At which strain along [111] under uniaxial stress does the transverse strain of SiO2 (Fd-3m) come to -0.489 %, within 0.060 %? Runs with PBE in VASP were made to find out. Only the settings -2.4, -1.2, +1.2 and +2.4 % were available for the runs.

The run at -2.4 % came first and gave 0.645 %. The next setting, +1.2 %, was chosen on the side indicated by the fact that a crystal that is stretched in one direction usually shrinks across it, as the value so far was too high. It gave -0.317 %.

From the last two runs, a linear estimate pointed to about +1.8 %. At +2.4 %, the nearest setting available, the result was -0.627 %. Results for +1.2 % and +2.4 %, neighbouring settings, fell on either side of -0.489 %, both outside the tolerance, so no setting was found. The result for +2.4 %, -0.627 %, was the closest. On a straight line between the two results the target would be reached at about +1.9 %.